The task is to find, among 14 crystals of space group Cmmm, a crystal with a mean nearest-neighbour distance of 2.917 Å, within 0.030 Å. We calculate the mean nearest-neighbour distance for one candidate after another, with r2SCAN+SOC in the unnamed code.

For every candidate the mean atomic mass is known in advance, as listed below.

| candidate | mean atomic mass (u) |
|---|---|
| Ti4C3 | 32.5 |
| ZrHfN | 94.6 |
| Sc3InN4 | 38.2 |
| HfTaMo4 | 123.9 |
| V5Sn | 62.2 |
| HfTa | 179.7 |
| V5Ru | 59.3 |
| Hf4CN3 | 96.0 |
| TaRu | 141.0 |
| Li7Pb2 | 51.4 |
| TiMo | 71.9 |
| Zr4CN3 | 52.4 |
| ZrTi3N4 | 36.4 |
| ZrTaCo4Si4 | 62.0 |

Among crystals of space group Cmmm, a higher mean atomic mass has mostly gone together with a larger mean nearest-neighbour distance in earlier results. This helps us decide which candidate to try next. We begin with Sc3InN4, which gives 2.245 Å. That lies below the target, so we look for a higher mean atomic mass. The choice is TaRu, whose mean atomic mass is 141.0 u, and the result is 2.703 Å. We are below the target, and a crystal with a higher mean atomic mass comes next: HfTa, at 179.7 u. Its result is 2.936 Å. That matches the target of 2.917 Å, so this is the crystal we wanted, and the search is complete after three runs.